Finding the biaxial strain in the (0001) plane that gives TiMoN2 (P-3m1) a chosen Fermi velocity

We look for the biaxial strain in the (0001) plane that brings the Fermi velocity of TiMoN2 (P-3m1) to 3.23 ×10⁵ m/s, allowing a tolerance of 0.01 ×10⁵ m/s. The calculations use PBE in VASP 6.6.1. Calculations are available only at 0, +0.5, +1 and +1.5 %, so the answer has to be one of these settings.

The search opens with a run at 0 %, which gives 3.35 ×10⁵ m/s. Starting from the end of the range gave a value that was too high. That leaves settings on one side only. With +0.5 % the result is 3.29 ×10⁵ m/s. From a straight line through the two latest points, the target should lie at roughly +1.00 %. A run at +1 %, the nearest setting to this, yields 3.23 ×10⁵ m/s. That is close enough to 3.23 ×10⁵ m/s, and the search stops after three runs.